Using HISS in the unnamed plane-wave code, we calculate the ionisation energy of 8 films with (11-20) faces in sequence until one reaches 4.747 eV within 0.070 eV. Prior relaxation of the structures used PBEsol. For each candidate, the band gap is known from earlier calculations and is listed below.

```
candidate	crystal structure	film	band gap (eV)
Ag6TeO6(11-20)	R-3	10.3 Å	1.991
Gd2O3(11-20)	P-3m1	5.6 Å	3.616
GdScO3(11-20)	–	7 Å, Sc at the surface	4.815
LaGdO3(11-20)	–	7 Å, La at the surface	4.153
Ge2Pb3Te5(11-20)	–	11 Å, Ge at the surface	0.440
PbTe(11-20)	–	11 Å, Pb at the surface	0.235
Hg2Pb3Te5(11-20)	–	11 Å, Hg at the surface	0.764
GdGaO3(11-20)	–	7 Å, Ga at the surface	3.908
```

Guided by earlier results for films with (11-20) faces, in which the ionisation energy is mostly higher where the band gap is larger, the search proceeds accordingly.

For Ag6TeO6(11-20), the first candidate, the ionisation energy comes out as 6.093 eV. To lower the result, the search moves to a smaller band gap with PbTe(11-20) (0.235 eV), which gives 4.539 eV. Drawing a straight line through the last two results suggests a band gap near 0.470 eV. The nearest remaining candidate is Ge2Pb3Te5(11-20) (0.440 eV), giving 4.927 eV. The search ends without a match. The results so far and the guiding rule place the wanted crystal at a band gap between 0.235 eV and 0.440 eV, yet no untried candidate lies in that interval. The closest result, 4.927 eV, belongs to Ge2Pb3Te5(11-20).